Screening of crystals that contain caesium by band gap

We search 11 crystals that contain caesium for a band gap of 1.7 eV, within 0.2 eV, calculating one candidate at a time with r2SCAN0 in VASP. All calculations start from structures relaxed with PBEsol. The following table lists the mean atomic mass of each candidate, which is already available.

```
candidate            structure  mean atomic mass (u)
CsSrF3        cubic perovskite                  55.5
Cs4Pb4Br11Cl                Pm                 113.7
CsPbCl3                   Pnma                  89.3
Cs2SnI6                  Fm-3m                 127.3
CsCaF3        cubic perovskite                  46.0
CsB3H3                   Fm-3m                  24.1
Cs2SnCl6                 Fm-3m                  66.4
Cs3RbBr4                 Pm-3m                 100.5
Cs2CdHgBr6               P-3m1                 105.8
Cs2SiS4                   C2/m                  60.3
CsHgBr3               P6_3/mmc                 114.6
```

Earlier results for crystals that contain caesium show that those with a higher mean atomic mass mostly have a smaller band gap. This trend guides the choice of candidates. We start with CsSrF3, which gives 9.7 eV. The result exceeds the target. The next candidate therefore has a higher mean atomic mass: Cs2SnI6 (127.3 u), which gives 1.6 eV. Cs2SnI6 meets the target with 1.6 eV, after two runs.